### Which of the crystals that contain barium meets the effective hole mass requirement

We look for a crystal with an effective hole mass of 1.10 mₑ, within 0.07 mₑ, among 9 crystals that contain barium. Candidates are calculated one at a time with PBE, using SIESTA 5.4.2. For each candidate, the band gap has been calculated before. These values are collected in the table below.

```
candidate,structure,band gap (eV)
BaHfTiSnO6,F-43m,2.319
Ba2GeTe3,P-3m1,0.626
BaZrAl2S6,I-42m,0.338
BaSrHf2O6,Amm2,2.838
Ba2SrZr2SnO9,P3m1,3.807
BaHgSe2,R-3m,1.715
BaLa3P3S,P-6m2,0.761
BaSrPb2S4O16,Pm,4.209
BaF2,Pnma,7.010
```

For crystals that contain barium, earlier results indicate that the effective hole mass is mostly larger where the band gap is larger. The choice of candidates follows this trend.

First, BaF2 is calculated, giving 2.48 mₑ. That is too high. A candidate with a smaller band gap is needed, so BaSrHf2O6 (2.838 eV) comes next and gives 0.89 mₑ. A linear estimate puts the target at a band gap of about 3.389 eV. Of the remaining crystals, Ba2SrZr2SnO9 comes closest with 3.807 eV, and its calculation gives 1.21 mₑ. The search stops here. Based on the results collected and the rule used for the search, the crystal we are looking for should have a band gap between 2.838 eV and 3.807 eV, but no candidate that has not yet been tried lies in that interval. The nearest value found was 1.21 mₑ, for Ba2SrZr2SnO9.